The effective electron mass of crystals that contain arsenic: a targeted screening

Which of 11 crystals that contain arsenic has an effective electron mass of 0.132 mₑ, within 0.010 mₑ? We calculate the effective electron mass one candidate at a time with PBEsol in GPAW. The candidates and their band gaps, known from earlier calculations, are listed below.

| candidate | structure | band gap (eV) |
|---|---|---|
| AlGaInAs3 | Fdd2 | 0.518 |
| K4AgAuSbAs | Cm | 1.024 |
| Mg6As3P | R-3m | 0.615 |
| Al3In2As5 | C2 | 0.960 |
| KNaMg2As2 | P4mm | 0.974 |
| Al2In2As3P | Fmm2 | 0.867 |
| BAs | wurtzite | 1.017 |
| BeCdSi2As4 | I-4 | 1.043 |
| K4Mg4SbAs3 | I4mm | 1.195 |
| Al3InSb2As2 | Amm2 | 0.305 |
| Ta2SbAsO8 | P1 | 2.344 |

Earlier results for crystals that contain arsenic show that those with a larger band gap mostly have a larger effective electron mass, and this guided the choice of candidates.

The first candidate is Mg6As3P, whose effective electron mass comes out as 0.100 mₑ.

With the result too low, the search moves to Al2In2As3P, whose band gap of 0.867 eV is larger, and obtains 0.075 mₑ.

The result for Al2In2As3P moved away from the target, against the rule of thumb, so the band gap is not all that counts. The search continues. With the result too low, the search moves to KNaMg2As2, whose band gap of 0.974 eV is larger, and obtains 0.126 mₑ.

Since this result lies within the tolerance, the crystal is the one sought, and no further candidates were needed.